The task: find, among 14 crystals that contain tungsten, a crystal whose formation energy is −1.6282 eV/atom, within 0.0600 eV/atom. Each candidate gets its own PBEsol calculation in VASP. Previous calculations supply the mean nearest-neighbour distance for all candidates, which the table shows.

```
candidate          mean nearest-neighbour distance (Å)
HfTaW2Mo2 (Imm2)                                 2.778
ReWMo2As4P4 (P1)                                 2.356
Ti4WC5 (R-3m)                                    2.145
Hf3W3Si2C4 (P3m1)                                2.270
CuIrWMo (Pmm2)                                   2.681
WSn3Pb3O12 (R3)                                  2.066
WTeO6 (R-3)                                      1.906
Sr2ReWO6 (Fm-3m)                                 2.131
ZrTaWSi6 (P2)                                    2.557
TiW3 (Cmmm)                                      2.720
TiCo4W (Pmma)                                    2.427
WSe3 (ReO3 type)                                 2.444
CrW2Mo5N8 (Pm)                                   2.124
TiWMoSi3 (Amm2)                                  2.615
```

The choice follows a trend seen in earlier results for crystals that contain tungsten. Those with a larger mean nearest-neighbour distance mostly have a higher formation energy.

We begin the search with TiCo4W and obtain −0.1733 eV/atom. Too high. A smaller mean nearest-neighbour distance should help, so we try WSn3Pb3O12 (2.066 Å) and get −1.6092 eV/atom. So this is the crystal we want. The search takes two runs in total.